For GaInSbN (P3m1) I looked for the biaxial strain in the (0001) plane that gives a mean nearest-neighbour distance of 2.1887 Å, accepting a deviation of up to 0.0008 Å. The calculations were done with MACE-MPA-0 in MACE. I can run the calculation at -3, -2, -1 and 0 % and at no other setting.

Starting point: 0 %, with a result of 2.2061 Å.

It is known that stretching a crystal usually moves its atoms apart. The value I have is too high, so I stepped to −1 % on the appropriate side and obtained 2.1998 Å.

From the last two runs, a linear estimate points to about −2.8 %, so I chose −3 % as the nearest available setting. It gives 2.1892 Å.

This value is acceptable, and I stopped the search.